The density of BaTi2PbO6 (P4/mmm) depends on the pressure. We seek the setting that gives 7.8 g/cm³, within 0.1 g/cm³, using calculations with PBEsol in VASP. The admissible settings for a run are 0, 5, 10 and 15 GPa. No other values can be treated.

A first calculation at 0 GPa gives a value of 7.2 g/cm³. Because pressure raises the density, a result that is too low tells us on which side of the current setting to look. The next run uses 10 GPa and yields 7.6 g/cm³.

From a linear estimate based on the last two runs, the target should be reached at about 15.0 GPa. The run at 15 GPa, the nearest possible setting, gives 7.8 g/cm³. The result therefore meets the target within the tolerance. In total, three runs were needed.